The search covers 10 crystals of space group P-6m2. The goal is a Fermi velocity of 3.49 ×10⁵ m/s, within 0.10 ×10⁵ m/s. Each candidate is calculated in turn with PBEsol in SIESTA. The structures were not relaxed with the method used here. They were relaxed with PBE first. The mean atomic mass of each candidate is already known:

| candidate | mean atomic mass (u) |
|---|---|
| NbMoN2 | 54 |
| Mn2PbSb | 110 |
| TiNbN2 | 42 |
| CoRhRu2 | 91 |
| NbCrN2 | 43 |
| NbVN2 | 43 |
| Ti2SeS | 52 |
| CoNiRu2 | 80 |
| CoRu2Mo | 89 |
| HfTiN2 | 64 |

The candidates are crystals of space group P-6m2. In earlier results for such crystals, a higher mean atomic mass mostly went with a higher Fermi velocity. This rule guides the search. The first candidate is Ti2SeS. Its Fermi velocity comes out at 2.44 ×10⁵ m/s. Since this falls short of the target, the search moves to a higher mean atomic mass. CoNiRu2 has 80 u and gives 3.27 ×10⁵ m/s. A straight line through the last two results puts the target at a mean atomic mass of about 87 u. Of the candidates left, CoRu2Mo is closest, at 89 u. It gives 3.51 ×10⁵ m/s. This is the crystal sought. The search took three runs.